## Identification among crystals of four elements of a crystal with a given shear modulus

The question addressed here is which of 12 crystals of four elements reaches a shear modulus of 78 GPa, with a tolerance of 3 GPa. It is answered by calculating the shear modulus with SevenNet-0 in SevenNet, candidate by candidate. The table below shows the mean nearest-neighbour distance of each candidate, as obtained in earlier calculations.

```
candidate,mean nearest-neighbour distance (Å)
MgZn2CdO4 (Cm),2.025
Cs2LiLaI6 (Fm-3m),3.276
Ti3TaCN3 (P-6m2),2.067
Ba2ScTaO6 (Amm2),2.169
CoNiMoSi6 (P3m1),2.320
SrCaCr2Bi4 (P4mm),3.127
Na4Ta3NbO12 (Im-3m),2.157
Al4Ni2PtRu (R-3m),2.533
CaHgSO (P6_3mc),2.333
VMnAlCo (F-43m),2.509
Al2Ga3Sb2As3 (I-4m2),2.538
BaSn2PbO6 (P4/mmm),2.245
```

Among crystals of four elements, earlier results indicate that a larger mean nearest-neighbour distance mostly goes with a lower shear modulus. The choice of candidates follows this trend.

The search begins with Na4Ta3NbO12, for which the calculated shear modulus is 100 GPa. With the value too high, VMnAlCo is chosen next for its larger mean nearest-neighbour distance of 2.509 Å. The calculation returns 26 GPa. Linear estimation from the two latest results points to a mean nearest-neighbour distance near 2.262 Å. The remaining candidate closest to this is BaSn2PbO6 (2.245 Å), for which the result is 78 GPa. This is close enough to the target of 78 GPa, and the search concludes with this crystal after three runs.